A search was undertaken among 9 crystals that contain magnesium for a band gap of 4.26 eV, within 0.10 eV. Candidates are treated individually, with PBE0 in VASP. Before the present calculations, HSE06 had been used to relax the crystal structures. For all candidates the mean atomic mass is available in advance. The values are as follows.

```
candidate	structure	mean atomic mass (u)
CaMgPb2P4	I-4	75.3
Mg2TiGeO6	C2/m	26.5
Ba2MgO3	P-3m1	57.8
MgZn2O3	P-3m1	33.8
MgPbP2	I-42d	73.4
Mg2GeSnO6	C2/m	33.6
MgPb2SeS2	I4/mmm	97.0
Ca2MgO3	P-3m1	25.4
MgSn2SeS2	I4/mmm	67.5
```

The choice among the candidates draws on earlier results for crystals that contain magnesium, in which those with a higher mean atomic mass mostly have a smaller band gap.

The first candidate is CaMgPb2P4, whose band gap comes out as 1.74 eV.

Because the result is too low, a candidate with a lower mean atomic mass followed, namely MgZn2O3 with 33.8 u. The calculated value is 4.38 eV.

The result lies above the target. Accordingly, Ba2MgO3 was selected, whose mean atomic mass of 57.8 u is higher. Its calculation yielded 4.22 eV.

This identifies the crystal sought, and no further candidates need to be examined.